# Finding a chosen effective hole mass in one of the crystals of three elements

The task is to find a crystal with an effective hole mass of 1.2 mₑ, within 0.1 mₑ, among 9 crystals of three elements. Calculations run one by one with PBEsol in the unnamed code. The following table gives the minimum direct gap of each candidate. All values come from earlier calculations.

| candidate | structure | minimum direct gap (eV) |
|---|---|---|
| Tl3BiSe3 | R3m | 0.7 |
| AlGa4P5 | I-4m2 | 1.4 |
| HfWO5 | Pmc2_1 | 0.9 |
| HfTiO4 | Pmc2_1 | 3.1 |
| Al2SbAs | R3m | 0.6 |
| Zr4SO7 | Pmm2 | 1.7 |
| ZnGeO2 | R-3m | 0.6 |
| Al4Sb3As | P-43m | 0.9 |
| ZnIn2F4 | I4/mmm | 2.5 |

Earlier results for crystals of three elements show a trend. Those with a larger minimum direct gap mostly have a larger effective hole mass. This guides the choice of the next candidate.

Candidate 1 is HfTiO4. The calculated effective hole mass is 3.7 mₑ.

The value is too high, so the search moves to a smaller minimum direct gap. AlGa4P5 has 1.4 eV, and its result is 0.2 mₑ.

By a straight line through the last two points, the target lies at a minimum direct gap of about 1.9 eV. The next pick is Zr4SO7 (1.7 eV), which gives 1.1 mₑ.

This is the crystal that was looked for. The search ends here.